This experiment determines, with PBEsol in the unnamed code, the strain along [001] under uniaxial stress at which NiB (Cmcm) has a maximum zone-centre phonon frequency without LO shift within 3.00 cm⁻¹ of 801.57 cm⁻¹. Calculations can be carried out at the following settings only: -1.5, -0.75, 0, +0.75 and +1.5 %.

The first run is made at -1.5 % and gives 811.35 cm⁻¹. The first run used an end setting of the range and its result was too high, so only settings on one side remain. The next is -0.75 %, which gives 799.94 cm⁻¹. That lies within the tolerance, and no further runs are needed.